At which strain along [100] under uniaxial stress does the transverse strain of BN (Fmm2) equal 0.496 %, within 0.050 %? Calculations with LDA in CP2K settle it. Settings are fixed in advance. They are -2.4, -1.2, +1.2 and +2.4 %, and runs are possible at these only.

The search starts at +1.2 %. The result is -0.245 %. The value so far is too low. It is known that a crystal that is stretched in one direction usually shrinks across it. The next setting is therefore -2.4 %. It gives 0.481 %. That is close enough to 0.496 %. No further runs are needed.